Here's the question. At what biaxial strain in the (0001) plane does the minimum direct gap of Sn3Se5S (R3) reach 1.279 eV, within 0.002 eV? We answer it with LAK calculations in VASP. Structures first, then these numbers. The structures were relaxed with PBE+D3(BJ). Runs are possible at -1.5, -0.75, 0, +0.75 and +1.5 %. That's the full list.

First run: 0 %. Result: 1.305 eV. We're above the target. Which way to move? One run can't say. So we try -0.75 %, and get 1.343 eV. The straight line through the last two results reaches the target near +0.51 %. So next is +0.75 %, the closest we have. That gives 1.284 eV. Right direction, too small a step. Next is +1.5 %. Result: 1.278 eV. That is within the tolerance. We stop here.

Here are all the runs, in the order we made them.

| strain (%) | minimum direct gap (eV) |
|---|---|
| 0 | 1.305 |
| -0.75 | 1.343 |
| 0.75 | 1.284 |
| 1.5 | 1.278 |